We have 13 films with (11-20) faces and want one with an ionisation energy of 5.27 eV, give or take 0.10 eV. The ionisation energy is obtained from optB88-vdW calculations in CP2K, for one candidate after another.

The following table collects the band gap of the candidates, as found in earlier calculations.

| candidate | crystal structure | film | band gap (eV) |
|---|---|---|---|
| CdTe(11-20) | wurtzite | 9.2 Å | 1.580 |
| Si2GeC(11-20) | P6_3mc | 6.9 Å | 0.498 |
| SnPbSe2(11-20) | R-3m | 4.3 Å | 1.312 |
| RbLaS2(11-20) | R-3m | 8.5 Å | 2.370 |
| ZnCdTeSe(11-20) | R3m | 6.4 Å | 1.456 |
| Hf2CN4(11-20) | P-3m1 | 3.5 Å | 1.641 |
| AlGaAsN(11-20) | P3m1 | 3.6 Å | 2.133 |
| Y6Sc3Al3S4O14(11-20) | – | 8 Å, S at the surface | 2.962 |
| InAlSb2(11-20) | P3m1 | 4.5 Å | 1.466 |
| Y2ScAlO6(11-20) | – | 8 Å, O at the surface | 3.647 |
| AlInSbN(11-20) | P3m1 | 3.9 Å | 1.379 |
| Li2ClF(11-20) | P3m1 | 7.1 Å | 5.478 |
| Y6Sc3Al3Se4O14(11-20) | – | 8 Å, Se at the surface | 2.352 |

In earlier results for films with (11-20) faces, candidates with a larger band gap have mostly had a higher ionisation energy, which points the search in a useful direction.

The search begins with Y6Sc3Al3S4O14(11-20), which gives 7.46 eV.

To bring the value down, we pick Si2GeC(11-20), whose band gap of 0.498 eV is smaller. This yields 4.49 eV.

Fitting a straight line to the last two results gives a band gap of about 1.145 eV for the target. The best match left is SnPbSe2(11-20), with 1.312 eV, and it gives 4.84 eV.

A straight line through the last two results puts the target at a band gap of about 2.312 eV. Of the candidates left, Y6Sc3Al3Se4O14(11-20) comes nearest (2.352 eV), and it gives 6.90 eV.

The linear estimate from the last two results places the target near a band gap of 1.529 eV. The closest remaining candidate is CdTe(11-20), at 1.580 eV, which yields 5.58 eV.

A linear estimate based on the last two results suggests a band gap of about 1.399 eV. We therefore calculate AlInSbN(11-20), whose band gap of 1.379 eV is the nearest remaining, and find 5.18 eV.

So this crystal is the answer, matching 5.27 eV closely enough.